**Tuning the density of BaTe2 (I4/mcm) through the biaxial strain in the (001) plane**

The target is a density of 5.77 g/cm³ for BaTe2 (I4/mcm). A deviation of up to 0.01 g/cm³ is acceptable. We change the biaxial strain in the (001) plane and calculate with PBEsol in VASP 6.6.1. Only the following settings can be chosen for a run: -1, 0, +1 and +2 %.

First we try +2 %. We obtain 5.71 g/cm³. The current value is too low. Here the physics helps, since stretching a crystal usually lowers its density. The next setting is therefore 0 %. It gives 5.84 g/cm³. Let us use a straight line through the last two results. It suggests about +1.1 %. The closest setting we can run is +1 %. The result there is 5.77 g/cm³. This value lies within the tolerance. The search ends after three runs.